**Finding a target transverse speed of sound within crystals that contain iron**

Using WC in SIESTA 5.4.2, I calculate the transverse speed of sound of 13 crystals that contain iron one at a time until one gives 4.627 km/s within 0.100 km/s.

For each candidate, the mean nearest-neighbour distance is available from earlier calculations:

| candidate | structure | mean nearest-neighbour distance (Å) |
|---|---|---|
| VFeSb | half-Heusler | 2.492 |
| TaFe3 | Fm-3m | 2.530 |
| FeRuSe4 | P2/m | 2.381 |
| Fe3Au | Cu3Au type | 2.638 |
| FeSi | P2_13 | 2.267 |
| FeRuS4 | P2/m | 2.243 |
| CaFeO2 | P4/mmm | 2.049 |
| FeAu3 | Cu3Au type | 2.840 |
| NbFeSb | half-Heusler | 2.563 |
| FeSi | CsCl type | 2.375 |
| AlFeBi2O6 | R3 | 2.022 |
| TaFeSb | half-Heusler | 2.560 |
| FeRh | CsCl type | 2.579 |

Earlier results for crystals that contain iron show that those with a larger mean nearest-neighbour distance mostly have a lower transverse speed of sound. I used this to choose among the candidates. The first candidate is NbFeSb, with a transverse speed of sound of 3.105 km/s. Since the value is below the target, I choose FeRuS4, whose mean nearest-neighbour distance is smaller at 2.243 Å. Its result is 4.707 km/s. This crystal meets the target of 4.627 km/s, which ends the search.